# Finding the biaxial strain in the (0001) plane at which Nb3V3Sn2 (R32) reaches a target density of states near the Fermi level

Calculations with WC in SIESTA 5.4.2 were used to determine the biaxial strain in the (0001) plane at which Nb3V3Sn2 (R32) attains a density of states near the Fermi level of 1.37 states/eV per atom, within 0.01 states/eV per atom. Within this study, runs can be made at -0.8, 0, +0.8 and +1.6 % and at no other setting.

At +0.8 %, the initial calculation yields 1.32 states/eV per atom. A second run at +1.6 %, made because the first value was too low and the direction not yet known, yields 1.27 states/eV per atom.

A straight line through the last two runs reaches the target at about 0.00 %. The nearest available setting, 0 %, gives 1.37 states/eV per atom. No further settings were tried, as this value falls within the tolerance. The search thus required three runs.